I looked for the number of layers at which the ionisation energy of SbBr3 (R-3) comes to 6.534 eV, within 0.007 eV, using PBE+D3(BJ) in VASP 6.6.1. The setup allows runs at 1, 2, 3 and 4 layers and at no other settings.

At 3 layers, the first run gives 6.571 eV. The value lies above the target. To learn which way to go, a second run was made at 1 layer, giving 6.679 eV. Since that step went the wrong way, the next setting is 4 layers, on the other side, giving 6.538 eV. This meets the target of 6.534 eV within the tolerance, and the search stops after three runs.

For reference, the full list of runs, oldest first:

| layers | ionisation energy (eV) |
|---|---|
| 3 | 6.571 |
| 1 | 6.679 |
| 4 | 6.538 |